We ask what pressure brings the mean nearest-neighbour distance of Ti2AlCu (Pmmm) to 2.643 Å, allowing a deviation of 0.007 Å. The answer is sought through calculations with PET-MAD-S 1.6 in UPET 0.3.1. The search is confined to the settings 0, 4, 8, 12 and 16 GPa, since these are the only ones at which a run can be made.

The first run, at 0 GPa, gives 2.663 Å. It is known that pressure usually brings the atoms closer together. With the current value too high, this fixes the side on which the search must continue, and the run with 8 GPa returned 2.602 Å.

A linear estimate from the last two results places the target at about 2.6 GPa, so the next run is made at 4 GPa, the closest setting available, and gives 2.630 Å. The search ends without a setting that meets the tolerance. The neighbouring settings 0 GPa and 4 GPa give results on either side of 2.643 Å, but neither lies close enough to it. The nearer of the two is 4 GPa, with 2.630 Å, and a straight line between the two results reaches 2.643 Å at about 2.4 GPa.